Calculations with LDA (SIESTA) were used to establish which biaxial strain in the (100) plane brings the density of TiIr2WO8 (Cmm2) to 9.87 g/cm³, with a tolerance of 0.01 g/cm³. Runs are restricted to -1, -0.5, 0, +0.5 and +1 %.

The first run, at 0 %, gives 9.79 g/cm³. So far the result is too low, and stretching a crystal usually lowers its density. The search therefore moves to −1 %, where the value is 9.94 g/cm³. Joining the last two runs by a straight line gives an estimate of about −0.53 %, and the closest setting that can be used, −0.5 %, gives 9.87 g/cm³. This lies within the tolerance, so the search ends here.